Among 11 films that contain magnesium, a crystal with an ionisation energy of 5.876 eV (tolerance 0.100 eV) was sought. Each candidate was calculated in turn with PBEsol in VASP 6.6.1.

The table below records the band gap of each candidate, as obtained in earlier calculations.

\begin{tabular}{lrrr}
\hline
candidate & crystal structure & film & band gap (eV) \\
\hline
Mg3BN3(110) & P4/mmm & 8.7 Å & 0.504 \\
MgZn2O3(100) & Cmc2\_1 & 9.7 Å & 1.884 \\
MgHgO2(11-20) & P3m1 & 5.1 Å & 1.576 \\
MgCd3Te4(11-20) & R3m & 9.2 Å & 1.662 \\
Mg4ZnO5(110) & I4/mmm & 4.2 Å & 2.435 \\
MgCd3Se3S(11-20) & R3m & 4.2 Å & 2.198 \\
Mg4AlSb(11-20) & R-3m & 4.7 Å & 0.385 \\
Mg2ZnO3(11-20) & P-3m1 & 7.5 Å & 1.205 \\
MgSnSb2(11-20) & R3m & 4.6 Å & 0.838 \\
Mg4HgTe5(100) & I-4 & 10.2 Å & 1.536 \\
MgCdS2(11-20) & R3m & 8.1 Å & 2.391 \\
\hline
\end{tabular}

The choice was guided by earlier results for films that contain magnesium, among which a larger band gap mostly went with a higher ionisation energy.

1. A first calculation for Mg4AlSb(11-20) returned 3.692 eV.
2. With the result too low, the search moved to a larger band gap: MgZn2O3(100) (1.884 eV), which gave 6.422 eV.
3. A straight-line estimate through the two latest results pointed to a band gap near 1.584 eV. Among the candidates left, MgHgO2(11-20) (1.576 eV) was closest. Its result was 5.809 eV.

This crystal matched the requirement, and the search ended after three runs.